# Searching crystals that contain chlorine for a wanted minimum direct gap

In this part we want to find which of 12 crystals that contain chlorine has a minimum direct gap of 6.443 eV, within 0.100 eV. The minimum direct gap is calculated for one candidate at a time with HSE06 in PySCF 2.15.1. Before these calculations, the crystal structures had been relaxed with PBE.

To guide the search, the table shows the known mean atomic mass of each candidate.

\begin{tabular}{lr}
\hline
candidate & mean atomic mass (u) \\
\hline
CsClO4 (F-43m) & 38.73 \\
Cs2PdCl4 (P4/mmm) & 73.43 \\
K3BrCl2 (P-6m2) & 44.68 \\
LaCl3 (P6\_3/m) & 61.31 \\
Rb3BrCl2 (P-6m2) & 67.87 \\
Ag4Br3Cl (Pm-3m) & 88.33 \\
RbCl (rock salt) & 60.46 \\
LiCl (CsCl type) & 21.20 \\
CsPbI2Cl (Pmmm) & 125.87 \\
Ag3BrCl2 (P-6m2) & 79.07 \\
RbCdCl3 (cubic perovskite) & 60.85 \\
CsRbCl2 (P4/mmm) & 72.32 \\
\hline
\end{tabular}

Previous results for crystals that contain chlorine suggest that the mean atomic mass and the minimum direct gap tend to move in opposite directions: a higher mean atomic mass mostly means a smaller minimum direct gap. We let this guide our choice.

The first candidate is Rb3BrCl2, and its minimum direct gap comes out as 5.377 eV. This is lower than we want, so we went to K3BrCl2, whose mean atomic mass of 44.68 u is lower. We get 5.451 eV. Since this is too low, the next candidate should have a lower mean atomic mass. We chose LiCl (21.20 u) and got 6.499 eV. That is close enough, so this is the one.